InP (zinc blende), band gap. Want 0.98 eV, within 0.05 eV. Will scan thickness of a film with (110) faces. PBEsol+D3(BJ) calculations in PySCF. Before these runs, all structures were relaxed with PBE. We can compute at 4.2, 8.4, 12.6 and 16.8 Å and at no other settings.

Run 1, at 8.4 Å, gives 1.20 eV. Too high. Probe at 16.8 Å to find the direction. It gives 0.83 eV.

Between 8.4 Å and 16.8 Å, then. Ran 12.6 Å. Result: 0.96 eV. This is within the tolerance of the target. The search ends.